Search for a target bulk modulus among crystals that contain selenium

This record addresses the following question: which of 9 crystals that contain selenium has a bulk modulus of 64.5 GPa, within 2.0 GPa? The bulk modulus is calculated for one candidate at a time with r2SCAN in GPAW.

Values of mean nearest-neighbour distance from earlier calculations are available for all candidates and are shown here.

| candidate | mean nearest-neighbour distance (Å) |
|---|---|
| GaAgHg2Se2S2 (Fmm2) | 2.44 |
| Cs8TeSeS2 (C2/m) | 3.58 |
| Zn2Hg2SeS3 (Pmm2) | 2.42 |
| Cd2TeSe (P3m1) | 2.70 |
| ZnHgSeS (Pmm2) | 2.44 |
| Au2Se (Pn-3m) | 2.41 |
| ZnCd2Se3 (P3m1) | 2.55 |
| PtSe (rock salt) | 2.63 |
| Na3BiSe4 (I-43m) | 2.78 |

The search draws on a tendency seen in earlier results for crystals that contain selenium, where those with a larger mean nearest-neighbour distance mostly have a lower bulk modulus.

For Cs8TeSeS2, the first crystal calculated, the bulk modulus is 13.6 GPa. Since the result is below target, Na3BiSe4 is chosen for its smaller mean nearest-neighbour distance of 2.78 Å. It gives 21.6 GPa. This result is too low. A crystal with a smaller mean nearest-neighbour distance is therefore next. This is Au2Se, with a mean nearest-neighbour distance of 2.41 Å. It gives 63.6 GPa. With this result the target of 64.5 GPa is met within the tolerance, and this crystal is therefore the answer.